Solution: choosing the biaxial strain in the (001) plane that gives Mg2Si (antifluorite) its wanted mean nearest-neighbour distance

Using SevenNet-l3i5 in SevenNet 0.13.0, runs at several settings of biaxial strain in the (001) plane are made until the mean nearest-neighbour distance of Mg2Si (antifluorite) lies within 0.0010 Å of 2.7332 Å. At settings other than -2.25, -1.5, -0.75 and 0 %, no runs are possible.

Run one is made at 0 % and gives 2.7542 Å. So far the result is too high, and stretching a crystal usually moves its atoms apart. This points to -1.5 % as the next setting. It gives 2.7396 Å. A straight line through the last two runs reaches the target at about -2.16 %. The nearest available setting is -2.25 %, which gives 2.7326 Å. Here the result meets the target of 2.7332 Å within the tolerance, and the search is finished.